The aim is to find the biaxial strain in the (0001) plane at which PtSnSe4 (P-3m1) has a mean nearest-neighbour distance of 2.6638 Å, within 0.0008 Å. Each run is an rVV10 calculation in the unnamed code. The search is limited to the settings -1.5, -1, -0.5 and 0 %, since runs are possible there and nowhere else.

The first run, at 0 %, gives 2.6792 Å. So far the result is too high. It is known that stretching a crystal usually moves its atoms apart. This points to -0.5 % as the next setting, which gives 2.6739 Å. Drawing a straight line through the last two results puts the target near -1.45 %. The next run is at -1.5 %, the nearest setting available, and gives 2.6636 Å. That lies within the tolerance around the target of 2.6638 Å. The search stops here.